Using CP2K and PBE+D3, the Debye temperature is calculated for candidates from a set of 9 crystals of two elements, one at a time, until a value within 9.0 K of 224.7 K is found.

The candidates and their mean nearest-neighbour distance, as obtained in earlier calculations:

| candidate | mean nearest-neighbour distance (Å) |
|---|---|
| InAs (zinc blende) | 2.6645 |
| InN (zinc blende) | 2.1850 |
| AgCl (rock salt) | 2.7723 |
| ZnO (wurtzite) | 1.9979 |
| ZnO (P4_2/mnm) | 1.9641 |
| Ba2S3 (I4_1md) | 2.7174 |
| InP (zinc blende) | 2.5711 |
| LaIn3 (Cu3Au type) | 3.3606 |
| LaPb3 (Cu3Au type) | 3.4882 |

Among crystals of two elements, a larger mean nearest-neighbour distance has mostly gone with a lower Debye temperature in earlier results. The next candidate is chosen on this basis.

For ZnO (wurtzite), the first crystal calculated, the Debye temperature comes out as 380.3 K.

The value is too high. Ba2S3, with its larger mean nearest-neighbour distance of 2.7174 Å, is calculated next and yields 199.6 K.

A straight line through the last two results puts the target at a mean nearest-neighbour distance of about 2.6175 Å. Of the remaining candidates, InP (2.5711 Å) comes nearest. It gives 287.2 K.

Linear estimate: target at mean nearest-neighbour distance ≈ 2.6755 Å. Nearest remaining candidate: InAs, mean nearest-neighbour distance 2.6645 Å. Result: 230.8 K.

With 230.8 K, InAs fulfils the condition, and the search ends after four runs.